The density of Si3Ge7 (R3m) as a function of strain along [0001] under uniaxial stress, with a search for a target value

The question is which strain along [0001] under uniaxial stress brings the density of Si3Ge7 (R3m) to 4.29 g/cm³ within 0.01 g/cm³. I calculate this with PET-OMat-S in UPET 0.3.1. The available settings are 0, +1.5, +3 and +4.5 %, and I have no runs between them.

My first run is at 0 % and yields 4.33 g/cm³. So far the result is too high, and stretching a crystal usually lowers its density. I therefore tried +1.5 % next and got 4.29 g/cm³. This is within the tolerance, so I stopped after two runs.